How the strain along [0001] under uniaxial stress was adjusted to set the minimum direct gap of InAlN2 (P3m1)

We searched for the strain along [0001] under uniaxial stress at which InAlN2 (P3m1) had a minimum direct gap of 1.951 eV, allowing a deviation of 0.010 eV. All runs used HSE06@PBE in GPAW. All structures had been relaxed with PBEsol before we ran the calculations described here. We could only run calculations at -1.5, -0.75, 0, +0.75 and +1.5 %, so we limited the search to these settings.

As a starting point we chose 0 %. The result was 2.083 eV. We were above the target and did not yet know the direction, so we tested −1.5 %. The result was 2.204 eV. The last two runs defined a straight line, which met the target at about +1.64 %. We chose +1.5 % as the nearest setting, and it gave 1.945 eV. Since this was close enough to the target of 1.951 eV, no further runs were needed.

For reference, every run from the steps above is collected here in the order it was carried out.

```
strain (%),minimum direct gap (eV)
0,2.083
-1.5,2.204
1.5,1.945
```